### Finding the biaxial strain in the (001) plane that gives AlAg (Pm) a chosen density

This section looks for the biaxial strain in the (001) plane that gives AlAg (Pm) a density of 6.91 g/cm³, allowing a tolerance of 0.01 g/cm³. The calculations were carried out with PBEsol in VASP 6.6.1. In practice, runs were possible at the following settings and no others: -1.5, 0, +1.5 and +3 %.

I started at +1.5 %, which gives 6.80 g/cm³. It is known that stretching a crystal usually lowers its density. As the result up to this point was too low, this pointed towards -1.5 %, which gave 7.01 g/cm³. The last two runs, joined by a straight line, point to about -0.1 %. At 0 %, the closest setting to that, the value is 6.91 g/cm³. The result is within the tolerance of the target, so the search finished after three runs.